### Matching a Debye temperature specification within crystals of three elements

To find which of 15 crystals of three elements reaches a Debye temperature of 518.88 K (within 20.00 K), candidates were run one by one with r2SCAN in VASP. The mean atomic mass of every candidate is already known and is listed below.

```
candidate     structure  mean atomic mass (u)
Sr3SbN            Pm-3m                  79.7
Cs2BrCl         Heusler                  95.3
Ga4InAs5            I-4                  76.8
GaTlSb2           P-4m2                 129.4
ZrHfSi4             P-1                  63.7
Hf2SN2            P-3m1                  83.4
YCdPd      half-Heusler                 102.6
GaInP2            P-4m2                  61.6
Cd2HgTe3          I-4m2                 134.7
YbMg2Sb2          P-3m1                  93.0
HfTi3N4           Pm-3m                  47.3
Al2PN              P3m1                  24.7
Ge2SiN4          spinel                  32.8
GaInAs2          P4/mmm                  83.6
TaPtSi             Pnma                 134.7
```

For crystals of three elements, earlier results link a higher mean atomic mass to a lower Debye temperature in most cases. The choice of candidates follows that trend.

Ga4InAs5 was calculated first and gives 325.66 K. Next, HfTi3N4, picked for its lower mean atomic mass of 47.3 u because the last value was too low. It returns 756.06 K. Linear estimate from the last two results: a mean atomic mass of about 63.6 u. The closest candidate left is ZrHfSi4, at 63.7 u, which yields 508.27 K. The crystal meets the requirement, so no further candidates are checked. Total: three runs.